This page records a search for the share of B replaced by Al that gives BP (zinc blende) a transverse speed of sound of 5.09 km/s, within 0.20 km/s. All runs were made with PET-OMAD-S in UPET. No settings other than 0, 33.3, 66.7 and 100 % are accessible for the runs.

The first run is made at 33.3 %, and 5.54 km/s is obtained. The value is too high. Since the direction is not yet known, 0 % is tried next, and 6.67 km/s is obtained.

The search is turned around to 100 %, on the other side. This gives 4.27 km/s. From a straight line through the last two results, the target is expected near 66 %. The run is made at 66.7 % and gives 4.72 km/s. No available setting gives a result within the tolerance. The target of 5.09 km/s lies between the results for the neighbouring settings 33.3 % and 66.7 %, but neither result is close enough. The closest is 66.7 %, with 4.72 km/s. A straight line between the two results reaches 5.09 km/s at about 52 %.

The runs described in this section are listed below in chronological order.

<table>
<tr><th>share replaced (%)</th><th>transverse speed of sound (km/s)</th></tr>
<tr><td>33.3</td><td>5.54</td></tr>
<tr><td>0</td><td>6.67</td></tr>
<tr><td>100</td><td>4.27</td></tr>
<tr><td>66.7</td><td>4.72</td></tr>
</table>